The question for Sr2MgWO6 (I4/m) is at which biaxial strain in the (001) plane its mean nearest-neighbour distance reaches 2.0811 Å, within 0.0010 Å. We answer it with revPBE+SOC calculations in the unnamed code. The setup allows runs at -3, -2, -1 and 0 % only, and nothing in between.

The search begins at 0 %, with a result of 2.0982 Å.

Our current value was too high. Physics helps here: stretching a crystal usually moves its atoms apart. That fixes the side of the next setting, -2 %, and the run there gave 2.0849 Å.

From a linear estimate through the last two points, the target lies near -2.6 %. We ran the closest available setting, -3 %, and obtained 2.0782 Å.

We stopped here with no setting inside the tolerance. The results for -3 % and -2 %, two neighbouring settings, lie on either side of 2.0811 Å. The closest is -3 % with 2.0782 Å, and a straight line between the two points reaches the target near -2.6 %.